# Choosing the pressure that gives ZnTe (P6_3mc) a target lattice parameter c

For ZnTe (P6_3mc), we look for the pressure at which the lattice parameter c comes to 20.84 Å, allowing a deviation of 0.03 Å. Each run uses PET-MAD-S 1.6+D3(BJ) in UPET 0.3.1. Calculations are available only at the following settings: 0, 2, 4 and 6 GPa.

Starting at 0 GPa, the calculation yields 21.07 Å.

Recall that pressure usually shortens the lattice parameters. The value so far being too high, the next run takes 2 GPa, and the result is 20.82 Å. This is within the tolerance, so the search ends.